**Adjustment of the pressure for a chosen minimum direct gap of Ge2As2Te5 (P-3m1)**

To find the pressure that gives Ge2As2Te5 (P-3m1) a minimum direct gap of 0.34 eV within 0.01 eV, I ran a series of PBE calculations with GPAW. Before these calculations, I relaxed the crystal structures with rev-vdW-DF2. Only a fixed set of settings could be run, namely 0, 0.5, 1 and 2 GPa.

My first calculation was made at 2 GPa and gave 0.17 eV. Since the first result, taken at the outermost setting, was too low, only one direction was left to explore. The next run used 1 GPa and returned 0.27 eV. According to a linear estimate, the target lies at about 0.30 GPa. The run at 0.5 GPa, as close to this as the settings allow, gave 0.34 eV. With this value inside the tolerance, I ended the search, having made three runs.